The search covers 14 sheets that contain tellurium. Target: an electron affinity of 4.17 eV, within 0.06 eV. Each run is one PBE calculation in GPAW with local orbitals for one candidate. Earlier calculations give the band gap of each candidate:

| candidate | band gap (eV) |
|---|---|
| Mo3Te4Se2 | 1.16 |
| Ga6TeSe3S2 | 1.96 |
| In6TeSe3S2 | 1.48 |
| Mo3Te2Se4 | 1.27 |
| WMoTe2Se2 | 1.22 |
| Bi4Te2Se3S | 0.83 |
| Sc4Te2Se3S | 0.50 |
| Al6TeSe3S2 | 1.99 |
| BiSb3Te6 | 0.76 |
| Sn3TeSe3S2 | 0.17 |
| MoTeSe | 1.12 |
| GeTe | 0.91 |
| Sb4Te2Se3S | 0.52 |
| WTeSe | 1.18 |

Earlier results for sheets that contain tellurium give a useful rule. A larger band gap mostly comes with a smaller electron affinity. So the band gap guides the choice. The search begins with GeTe, which gives 3.31 eV. Too low. We move to a smaller band gap and pick Sn3TeSe3S2, whose band gap is 0.17 eV. This gives 5.09 eV. From a straight line through the two most recent points, a band gap of about 0.55 eV is expected to meet the target. Among those left, Sb4Te2Se3S (0.52 eV) is nearest, and its result is 4.47 eV. A straight line through the last two results reaches the target at a band gap near 0.69 eV. The closest candidate still left is BiSb3Te6 (0.76 eV), which gives 4.18 eV. The result is within the tolerance of the target. We have found the crystal.